## Strain along [100] under uniaxial stress as a control on the volume per atom of AlGaIn2N4 (Cm)

Using PET-OMat-S in UPET 0.3.1, we searched for the strain along [100] under uniaxial stress giving a volume per atom of 13.69 Å³ for AlGaIn2N4 (Cm), to within 0.01 Å³. The available runs covered -0.75, 0, +0.75 and +1.5 % and no other settings.

The search began at +0.75 %, with a result of 13.63 Å³.

+1.5 % came next and gave 13.69 Å³. It was chosen because the value had been too low and stretching a crystal usually gives it more volume. This met the target of 13.69 Å³ within the tolerance after two runs in total.